**Finding the strain along [11-20] under uniaxial stress that gives TiNbSnS6 (P3m1) a chosen density**

Calculations with PBE+D3(BJ), run in VASP 6.6.1, can tell us at which strain along [11-20] under uniaxial stress the density of TiNbSnS6 (P3m1) comes to 4.29 g/cm³, within a tolerance of 0.01 g/cm³. Only the following settings can be computed: -2, -1, 0, +1 and +2 %.

The first run, at 0 %, gives 4.25 g/cm³. With the current result too low, physics offers a clear hint: stretching a crystal usually lowers its density. Following that hint, the search moves to -1 %, which gives 4.27 g/cm³.

The last two points, joined by a straight line, suggest about -2.0 %. So the next run is at -2 %, the nearest setting, with a result of 4.30 g/cm³. The target of 4.29 g/cm³ has now been reached closely enough, and the search finishes after three runs.